The question is which of 11 crystals of space group P1 that contain sulfur has a mean nearest-neighbour distance of 2.97 Å, within 0.02 Å. The mean nearest-neighbour distance is calculated for one candidate at a time with PET-OMat-S+D3(BJ) in UPET.

Here is the mean atomic mass of each candidate, known beforehand.

```
candidate       mean atomic mass (u)
Bi6Sb2Te10SeS                 144.22
W4Se3S5                        94.38
GaIn3S6                        60.65
Mg5ZnHg2Se4S4                  64.51
Zn5TeSeS3                      62.97
BiSb5Te3Se4S2                 105.37
ZnCd4HgSe5S                    95.21
ZnCd8Hg3Se10S2                100.84
Mg3Zn3Hg2Se4S4                 69.65
InCuSeS                        72.35
In2Cu2TeSeS2                   78.43
```

For crystals of space group P1 that contain sulfur, those whose mean atomic mass is higher have mostly had a mean nearest-neighbour distance that is larger as well, according to earlier results. That guides which candidate comes next.

Starting with W4Se3S5, the mean nearest-neighbour distance is 2.44 Å. The value falls short, so I move to Bi6Sb2Te10SeS, where the mean atomic mass is higher (144.22 u). It gives 2.98 Å. The search is complete after two runs, since this crystal is the one that was looked for.